Using the unnamed code at the PBE level, I search for the share of O replaced by S that brings the mean nearest-neighbour distance of Na4SiGeO6 (Cm) to 2.3765 Å, with a tolerance of 0.0200 Å. Only the settings 0, 16.7, 66.7, 83.3 and 100 % could be computed, so the answer has to be chosen from among them.

The initial run at 83.3 % gives a value of 2.2473 Å. This is too low, and a single run does not show which direction to take, so I run a second calculation at 100 %. It gives 2.3780 Å. This is close enough to 2.3765 Å to meet the tolerance, and I stopped there. I estimate by interpolation between the runs that 2.3765 Å exactly is reached at about 99.8 %.